Here the question is at which pressure the density of AlB7P8 (P-6m2) comes to 2.520 g/cm³ (within 0.020 g/cm³). Calculations with PET-MAD-S 1.6+D3(BJ) in UPET 0.3.1 provide the answer. Runs are available at 0, 1.5, 3, 4.5 and 6 GPa and at no other settings.

Beginning at 0 GPa, we find 2.166 g/cm³. The value so far is too low. Since pressure raises the density, the next run moved to 3 GPa, which gave 2.367 g/cm³. The direction was right, but the step was too small. A run at 4.5 GPa gives 2.443 g/cm³. The linear estimate based on the last two runs is about 6.0 GPa. Running at 6 GPa, the nearest setting on offer, gives 2.508 g/cm³. This is within the tolerance of the target value, so the search ends here after four runs.